Task: find, among 11 films that contain gallium, a crystal whose ionisation energy is 5.376 eV (tolerance 0.040 eV). Method: PBEsol, program: VASP 6.6.1, one candidate per run. For each candidate, the mean nearest-neighbour distance is already available from previous calculations:

| candidate | crystal structure | film | mean nearest-neighbour distance (Å) |
|---|---|---|---|
| AlGa3As2P2(010) | Cm | 9.8 Å | 2.366 |
| Al2Ga3SbAs4(11-20) | R3m | 8.2 Å | 2.465 |
| Ga3Sb2P(11-20) | P3m1 | 4.2 Å | 2.452 |
| Ga2InAs2P(100) | Imm2 | 8.1 Å | 2.425 |
| Ga3SbAsP(11-20) | P3m1 | 6.1 Å | 2.431 |
| GaAlAs2(110) | Pmn2_1 | 7.2 Å | 2.500 |
| AlGaO3(11-20) | R3c | 9.8 Å | 1.857 |
| Al3Ga2AsP4(010) | Cm | 7.8 Å | 2.345 |
| Ga2SbAs(110) | – | 8 Å, Sb at the surface | 2.469 |
| Ga2InSb3(11-20) | P3m1 | 8.8 Å | 2.671 |
| GaIn2P3(010) | Imm2 | 6.1 Å | 2.442 |

Among films that contain gallium, a larger mean nearest-neighbour distance has mostly gone with a lower ionisation energy in earlier results. The search uses this as a guide. Al2Ga3SbAs4(11-20) is calculated first and gives 5.004 eV. To raise the result, AlGa3As2P2(010) is taken next, with a smaller mean nearest-neighbour distance of 2.366 Å. It gives 5.218 eV. Fitting a straight line to the last two results gives a mean nearest-neighbour distance of roughly 2.293 Å. Of those left, Al3Ga2AsP4(010) (2.345 Å) is nearest, and its value is 5.528 eV. After three runs, the search stops here. The rule and the results so far place the mean nearest-neighbour distance of the wanted crystal between 2.345 Å and 2.366 Å. No untried candidate has a mean nearest-neighbour distance in that range. The closest value came from Al3Ga2AsP4(010), with 5.528 eV.